Using CP2K 2026.2 with PBE, the ionisation energy was computed candidate by candidate to find which of 11 films with (100) faces comes to 6.8 eV within 0.1 eV. Prior to computing the properties, each structure was relaxed with r2SCAN. Each candidate's band gap has been obtained in earlier calculations. The values are summarised in the following table.

| candidate | crystal structure | film | band gap (eV) |
|---|---|---|---|
| Ag3PS4(100) | Pmn2_1 | 7.5 Å | 2.0 |
| Al2O3(100) | C2/m | 17.4 Å | 4.5 |
| NbSi2BiO8(100) | I-4m2 | 6.8 Å | 2.2 |
| Al2BAsP2(100) | Imm2 | 7.3 Å | 1.0 |
| ZrO2(100) | P4_2/nmc | 10.8 Å | 3.5 |
| ScIn2N3(100) | Cmc2_1 | 10.7 Å | 1.2 |
| Sc2GaN3(100) | Cmc2_1 | 16.1 Å | 1.2 |
| MgCdHg3S5(100) | Imm2 | 6.2 Å | 1.0 |
| Hg3Te2Se(100) | I-4m2 | 6.8 Å | 0.6 |
| HfO2(100) | C2/m | 6.3 Å | 3.1 |
| SnO2(100) | rutile | 9.7 Å | 1.5 |

The choice of candidates was guided by earlier results for films with (100) faces, in which those with a larger band gap mostly show a higher ionisation energy.

1. The search opens with MgCdHg3S5(100), whose ionisation energy comes out at 5.4 eV.
2. Since the value falls short, a candidate with a larger band gap comes next. That is NbSi2BiO8(100) (2.2 eV), which gives 6.8 eV.

At 6.8 eV, NbSi2BiO8(100) meets the target, which completes the search after two runs.